**Search over the biaxial strain in the (0001) plane for a target minimum direct gap in GaSe (R3m)**

Calculations with PBE+D3(BJ) (unnamed code) are used to find the biaxial strain in the (0001) plane that brings the minimum direct gap of GaSe (R3m) to 0.563 eV, within 0.030 eV. Calculations are available only at the following settings: 0, +1, +2 and +3 %.

At 0 %, the initial calculation yields 0.804 eV. An extreme setting was tried first. Its result was too high, which leaves only the settings on one side of it. Of these, +2 % is run next and gives 0.350 eV. Taking the last two results as linear gives about +1.1 % for the target. The nearest available setting is +1 %, with 0.571 eV. The target of 0.563 eV is thus reached within tolerance after three runs.

The complete run sequence, in order of execution, is given below.

| strain (%) | minimum direct gap (eV) |
|---|---|
| 0 | 0.804 |
| 2 | 0.350 |
| 1 | 0.571 |